Among 14 crystals that contain germanium, one is sought whose mean nearest-neighbour distance equals 2.74 Å within 0.03 Å. Each candidate is calculated in turn with MACE-MPA-0 in MACE 0.3.16.

The following table gives the known mean atomic mass of every candidate.

| candidate | structure | mean atomic mass (u) |
|---|---|---|
| HgGeSb2 | R3m | 129.2 |
| Ge2Sn4Se3S3 | P2/m | 79.4 |
| GeSe | rock salt | 75.8 |
| TiMoGe | I4/mmm | 72.1 |
| Si3Ge3Sn2 | Pc | 67.4 |
| SiGe | rock salt | 50.4 |
| Hf3TiGe4 | Cmmm | 109.2 |
| Ti2InGe | P6_3/mmc | 70.8 |
| SiGe | Amm2 | 50.4 |
| Si3Ge2PbC2 | P3m1 | 57.6 |
| YGe | Cmcm | 80.8 |
| CoPd2PtGe4 | Pm | 94.7 |
| GeSb7 | R3m | 115.6 |
| TlGe2SbN4 | I-4 | 65.9 |

Earlier results for crystals that contain germanium show that those with a higher mean atomic mass mostly have a larger mean nearest-neighbour distance. This guides the choice of candidates.

The search begins with TlGe2SbN4, and the calculation gives 2.04 Å.

Because the last result is too low, the search moves to a crystal with a higher mean atomic mass, namely HgGeSb2 (129.2 u). The result is 2.73 Å.

That result is within the tolerance, so this is the crystal that was sought.